Searching crystals that contain hafnium for a target Debye temperature

Among 11 crystals that contain hafnium, we look for one with a Debye temperature of 394.0 K, to within 20.0 K. Candidates are calculated one after another with PET-MAD-S 1.6 in UPET. Previous calculations supply the mean nearest-neighbour distance for all candidates. They are collected in the following table.

```
candidate          mean nearest-neighbour distance (Å)
HfSnTe2S2 (Imma)                                 2.657
Hf2WMoN4 (P-6m2)                                 2.182
HfTl2As2S6 (P-3)                                 2.460
HfTaIr6 (Fm-3m)                                  2.773
HfTiN2 (P-6m2)                                   2.182
HfMoN2 (Pnnm)                                    2.233
HfMoSiN (R3m)                                    2.273
Zr2Hf2CN2 (P2)                                   2.252
HfTiGe2 (P2_1/m)                                 2.630
Zr2HfN4 (Imma)                                   2.118
ZrHf2TiN4 (I-4m2)                                2.226
```

Earlier results hold a useful trend for crystals that contain hafnium. Their Debye temperatures mostly fall as their mean nearest-neighbour distances rise, so a larger mean nearest-neighbour distance points to a lower Debye temperature, and this guides the choice. For the first candidate, HfTiGe2, the result is 337.9 K. Below the target: the next choice is HfTl2As2S6, with a smaller mean nearest-neighbour distance of 2.460 Å, giving 184.7 K. The step to HfTl2As2S6 went the wrong way, contrary to the rule of thumb. The mean nearest-neighbour distance is only part of the picture. Since the value lies below the target, Zr2HfN4 is chosen for its smaller mean nearest-neighbour distance of 2.118 Å. It yields 513.5 K. The linear estimate from the last two results places the target near a mean nearest-neighbour distance of 2.242 Å. The closest candidate left is HfMoN2 (2.233 Å), which yields 577.0 K. The rule of thumb fails for HfMoN2, whose result moved away from the target. The mean nearest-neighbour distance is therefore not the only thing that counts. To bring the value down, the next candidate is HfMoSiN, with a larger mean nearest-neighbour distance of 2.273 Å. It gives 392.5 K. This is the crystal sought. It was found after five runs.